## Target volume per atom of Cr (bcc) and the corresponding pressure

The question is at which pressure the volume per atom of Cr (bcc) comes to 10.76 Å³, within 0.01 Å³. It was answered by calculations with LDA using Quantum ESPRESSO. No settings other than 0, 3, 6 and 9 GPa can be used in the calculations.

The calculation at 0 GPa, the first of the series, gave 10.86 Å³.

Because pressure lowers the volume per atom, a value that is too high indicates on which side the next setting should lie. Accordingly, 6 GPa was tried, with a result of 10.66 Å³.

According to a straight line through the two latest results, the target lies at about 3.0 GPa. At 3 GPa, the nearest possible setting, 10.76 Å³ was obtained.

With this, the target was reached to within the tolerance after three runs in total.